Aim: to find the pressure at which the lattice parameter a of CsO2 (I4/mmm) reaches 4.3179 Å, within 0.0070 Å. Method: PBE calculations in VASP 6.6.1. No setting other than 0, 0.5, 1, 1.5 and 2 GPa can be used in the runs.

Run 1, at 0 GPa, gives 4.4633 Å. At this stage the result is too high, and pressure usually shortens the lattice parameters. Setting 0.5 GPa is therefore run next. It gives 4.4211 Å. Drawing a straight line through the two latest results puts the target near 1.72 GPa, so the next run is at 1.5 GPa. It gives 4.3519 Å. On a linear estimate the target lies at about 1.99 GPa. Of the settings available, 2 GPa is nearest. It gives 4.3224 Å. With this result inside the tolerance, the search is concluded.